Search over strain along [100] under uniaxial stress for a given density of RhRu3W2Mo2 (Pm)

For RhRu3W2Mo2 (Pm), the density depends on the strain along [100] under uniaxial stress. Runs with PBEsol in VASP 6.6.1 find the strain along [100] under uniaxial stress that gives 14.004 g/cm³, within 0.008 g/cm³. Runs are possible only at -3.6, -2.4, -1.2 and 0 %.

At 0 %, the first run gives 13.888 g/cm³. Result so far: too low. From physics, stretching a crystal usually lowers its density. The search therefore continues with -2.4 %, which gives 14.001 g/cm³. The target 14.004 g/cm³ is met within the tolerance. The search ends here.